This search looks for the pressure that brings the minimum direct gap of ZnSe (zinc blende) to 2.390 eV. A deviation of up to 0.008 eV is accepted. All runs use HSE06 in VASP. Only the settings 0, 0.5, 1 and 2 GPa were available for the runs.

The first run, at 0 GPa, gives 2.366 eV. Since the first setting lies at one end of the range, a result that is too low leaves only one side open. The search moves to 0.5 GPa. This run gives 2.407 eV. The settings 0 GPa and 0.5 GPa are neighbours, and their results bracket the target of 2.390 eV. Both results miss the tolerance. The closest result, 2.407 eV, comes from 0.5 GPa. Interpolating linearly between the two gives an estimate of about 0.29 GPa.